# Adjustment of biaxial strain in the (001) plane to reach a prescribed minimum optical phonon frequency for Sc3AlN4 (C2/m)

Sought is the biaxial strain in the (001) plane at which Sc3AlN4 (C2/m) has a minimum optical phonon frequency of 182.2 cm⁻¹, within 2.0 cm⁻¹. Calculations with PBEsol in the unnamed code are used. Only -2.4, -1.6, -0.8 and 0 % are supported as settings for new runs.

At 0 %, a value of 200.3 cm⁻¹ is obtained. With the end of the range already tried and found too high, the remaining settings all lay on one side. Of these, −1.6 % was chosen next. It gave 189.7 cm⁻¹. A straight line through the last two runs reaches the target at about −2.73 %. The nearest available setting is −2.4 %, which gives 178.1 cm⁻¹. No setting meets the target. The target of 182.2 cm⁻¹ lies between the results for the neighbouring settings −2.4 % and −1.6 %, but neither result is within the tolerance. The closest is −2.4 %, with 178.1 cm⁻¹. A straight-line interpolation between the two reaches the target at about −2.12 %.

All runs described above are listed below in the order in which they were made.

<table>
<tr><th>strain (%)</th><th>min. optical phonon at Γ (cm⁻¹)</th></tr>
<tr><td>0</td><td>200.3</td></tr>
<tr><td>−1.6</td><td>189.7</td></tr>
<tr><td>−2.4</td><td>178.1</td></tr>
</table>